## Tuning the lattice parameter c of VWB2 (Amm2) by share of B replaced by C

The question considered here is the share of B replaced by C at which VWB2 (Amm2) attains a lattice parameter c of 8.04 Å, with a tolerance of 0.02 Å. Calculations with r2SCAN, carried out in VASP, are used to answer it. Calculations are available only at 0, 25, 50 and 75 %.

Starting at 75 %, the calculation gives 7.84 Å. A value that is too low at the very edge of the range leaves only one direction open. Accordingly, 50 % is tried next, with a result of 8.05 Å. With this result inside the tolerance, the search is complete after two runs. If interpolated between the runs, a value of exactly 8.04 Å is obtained at approximately 51.2 %.